Selection of crystals that contain boron by density

Among 11 crystals that contain boron, one with a density of 13.4 g/cm³, within 0.4 g/cm³, was sought. Each candidate was calculated in turn with SevenNet-0 in SevenNet. The following table lists the mean atomic mass of each candidate, which was known before any calculation.

<table>
<tr><th>candidate</th><th>structure</th><th>mean atomic mass (u)</th></tr>
<tr><td>AlBN2</td><td>P3m1</td><td>16</td></tr>
<tr><td>Ti6GaBSb</td><td>P-6</td><td>54</td></tr>
<tr><td>AlB3N4</td><td>P-43m</td><td>14</td></tr>
<tr><td>YPt6B2</td><td>P6/mmm</td><td>142</td></tr>
<tr><td>Al3BSb4</td><td>P-43m</td><td>72</td></tr>
<tr><td>MnCoB2</td><td>Pmc2_1</td><td>34</td></tr>
<tr><td>YSc3In2B3N9</td><td>P31m</td><td>34</td></tr>
<tr><td>Ag4B3C</td><td>P-6m2</td><td>59</td></tr>
<tr><td>Fe2CoNiB2</td><td>Cm</td><td>42</td></tr>
<tr><td>CoWB</td><td>Pnma</td><td>85</td></tr>
<tr><td>Cd3BN3</td><td>P4/mmm</td><td>56</td></tr>
</table>

Among crystals that contain boron, a higher mean atomic mass mostly went with a higher density in earlier results, and the search made use of this.

The first candidate was AlB3N4, with a density of 3.4 g/cm³.

The result was below the target, and the next candidate was chosen with a higher mean atomic mass. This was CoWB (85 u), which gave 13.6 g/cm³.

This was the crystal that had been looked for, and the search ended after two runs.